**Tuning the volume per atom of InS (P-6m2): a search over biaxial strain in the (0001) plane**

The volume per atom of InS (P-6m2) is calculated at several values of biaxial strain in the (0001) plane with PBE+D3(BJ) in GPAW 26.7.0, until it reaches 25.5 Å³ to within 0.1 Å³. Runs can be carried out at -1.5, 0, +1.5 and +3 %, and nowhere in between.

The search begins at 0 %, which gives 26.0 Å³. At this stage the result is too high. It is known that stretching a crystal usually gives it more volume, so the search moved to -1.5 %, which gave 25.5 Å³. The target is met at -1.5 %, where the value is 25.5 Å³. The search took two runs.